The aim is to find, among 13 crystals that contain molybdenum, one with a minimum direct gap of 1.194 eV to within 0.060 eV. Each candidate was calculated in turn with PBE in CP2K. All structures were relaxed with PBE+D3(BJ) before these calculations.

Each candidate's mean atomic mass, already known, is given below.

```
candidate          mean atomic mass (u)
WMo3S8 (Pm)                        60.7
CrMoO6 (Pm)                        30.5
WMoSe3S (P3m1)                     91.5
MoO3 (Ama2)                        36.0
Mo2Se3S (P-3m1)                    76.8
MoTeSe (P6_3mc)                   100.8
W3MoSe8 (Pmm2)                    106.6
TaVMo2O11 (R3m)                    40.0
WMoTeS3 (P3m1)                     83.9
WMo3Te4Se4 (P3m1)                 108.2
MoSeS (R3m)                        69.0
WMoS4 (P-6m2)                      68.0
WMoS4 (Pm)                         68.0
```

For crystals that contain molybdenum, earlier results show that a higher mean atomic mass mostly goes with a smaller minimum direct gap. The choice of candidate follows this.

First up is TaVMo2O11: its minimum direct gap comes out at 1.290 eV.

Too high. A higher mean atomic mass should help, so WMo3S8 (60.7 u) comes next, giving 1.212 eV.

So this is the one, and the search is complete after two runs.